A search for a target volume per atom of AlB2As3 (P-6m2) by adjusting the pressure

The aim is to find the pressure at which the volume per atom of AlB2As3 (P-6m2) reaches 17.141 Å³, within 0.040 Å³. Calculations with PBE+D3(BJ) in VASP are used to answer this. At settings other than 0, 0.5, 1 and 2 GPa, no runs could be done.

Starting at 0 GPa gives a value of 17.538 Å³. Up to this point the value was too high. It is known that pressure lowers the volume per atom, so the search moved to 1 GPa and obtained 17.150 Å³. The result lies close enough to 17.141 Å³ to count as a match, and the search stopped here.